Calculations with r2SCAN+rVV10 in VASP were made to find at which biaxial strain in the (0001) plane the strain normal to the plane of W2TeSe3 (P3m1) would come to -1.34 %, with a tolerance of 0.10 %. Calculations could be performed at -3, -1.5, +1.5 and +3 %, and at these settings alone.

The value obtained in the first run, at -3 %, was 1.45 %. So far the result had been too high. It is known that a crystal that is stretched in a plane usually gets thinner across it. The search therefore moved to +1.5 %, and this gave -0.70 %. By a linear estimate through the last two points, the target lay at about +2.8 %. At +3 %, the nearest setting that could be used, the result was -1.35 %. With this value inside the tolerance, the search was complete after three runs.